We want the pressure at which Si2GeO6 (C222) has a band gap of 4.246 eV, within 0.010 eV. The calculations for this are done with PBEsol in Quantum ESPRESSO 7.5. Before these calculations, the crystal structures had been relaxed with a different method, PBE. The available settings are 0, 3, 6 and 12 GPa, and runs can only be done at these values.

We start at 12 GPa and get 4.508 eV.

Here is what we know so far: the first run used the end of the range, and its value is too high. The remaining settings all lie on one side of it. Trying 6 GPa next, we get 4.496 eV.

The last step went the right way but not far enough, so we go further, to 0 GPa. This gives 4.244 eV.

This result is within the tolerance, and we are done after three runs.

Interpolating between the runs, the value would be exactly 4.246 eV at about 0.05 GPa.